Pressure as a means of fixing the lattice parameter a of Al4CuPt (Cmmm)

Target: a lattice parameter a of 5.713 Å ± 0.005 Å for Al4CuPt (Cmmm). Parameter varied: pressure. Method: r2SCAN, VASP 6.6.1. Calculations can be carried out at the following settings only: 0, 3, 6, 9 and 12 GPa.

At 3 GPa the first result is 5.680 Å. At this stage the result is too low, and pressure usually shortens the lattice parameters. Setting 0 GPa is therefore run next. It gives 5.711 Å. With this result inside the tolerance, the search is concluded.